Our goal: tune the share of O replaced by S until the Debye temperature of ZnO (zinc blende) comes to 396.1 K, to within 2.0 K. Each run is a PBE calculation done in VASP. The settings we can run are 0, 25, 50, 75 and 100 %, and those are the only ones available to us.

We begin at 100 %, which gives 354.1 K. Since the first run sat at one end of the range and its value was already too low, there is only one direction left to go. So we move to 75 %, which gives 357.5 K.

The direction was right, the step was too small. So we continue to 50 % and get 366.2 K. We keep going in the same direction, to 0 %, since the last step didn't reach the target. The result is 395.6 K. That is within the tolerance, and the search stops after four runs.